I looked for the strain along a shortest lattice vector under uniaxial stress at which ZrHfTe2Se2 (single layer) has a mean nearest-neighbour distance of 2.7670 Å, within 0.0004 Å. The runs used PBE in VASP 6.6.1. We can only run it at -2, -1, 0, +1 and +2 %.

The starting point was 0 %, which gave 2.7637 Å. So far the value is too low. Since stretching a crystal usually moves its atoms apart, the next setting should be +1 %. It gives 2.7654 Å. A linear estimate from the last two runs puts the target near +1.9 %. I used +2 %, the closest setting available. The result was 2.7669 Å. This lies within the tolerance of the target. The search took three runs.

Here are all the runs, in the order I made them.

| strain (%) | mean nearest-neighbour distance (Å) |
|---|---|
| 0 | 2.7637 |
| 1 | 2.7654 |
| 2 | 2.7669 |